# Finding the pressure that gives AlB3N4 (Imm2) a chosen lattice parameter c

We vary the pressure for AlB3N4 (Imm2). The goal is a lattice parameter c of 4.7010 Å, within 0.0004 Å. The calculations use PBE+D3(BJ) in VASP 6.6.1. The calculations can be done only at 0, 0.5, 1, 1.5 and 2 GPa.

A first run at 0 GPa gives 4.7053 Å.

The last result was too high. The next step follows from the fact that pressure usually shortens the lattice parameters. We therefore try 1 GPa. The run gives 4.7012 Å.

This value is close enough to the target. No further runs are needed.